Looking through crystals that contain aluminium for a given effective hole mass

Here we search among 12 crystals that contain aluminium for one with an effective hole mass of 0.69 mₑ, within 0.04 mₑ. Each candidate is calculated in turn with rev-vdW-DF2 in CP2K. Before these calculations, the structures were relaxed with a different method, PBE. From earlier calculations, the band gap of each candidate is already known, and the table below lists these values.

```
candidate           band gap (eV)
Al3GaAs3N (Cm)                0.6
Al2Ga2As3N (C2)               0.3
ScAl2InN4 (R-3m)              1.5
Al12SbAsP10 (Amm2)            1.0
Sc3AlGa2B2N8 (C2)             2.4
Sc3Al4InN8 (R-3m)             1.4
AlGa2BN4 (Cm)                 2.6
Al3GaIn2P2N4 (P1)             1.3
YAl5N6 (C2/m)                 1.8
YSc3Al4N8 (R-3m)              0.7
Y2AlBN4 (Cm)                  1.8
Y4Sc2AlInN8 (P1)              1.0
```

To choose the next candidate, we rely on a trend seen in earlier results for crystals that contain aluminium: a larger band gap mostly comes with a larger effective hole mass.

For the first candidate, Al2Ga2As3N, the calculation gives 0.11 mₑ. The value is too low. Al3GaIn2P2N4 has a larger band gap, namely 1.3 eV, so it comes next, giving 0.66 mₑ. Its value matches the target of 0.69 mₑ within the tolerance, so this is the crystal the search was meant to find.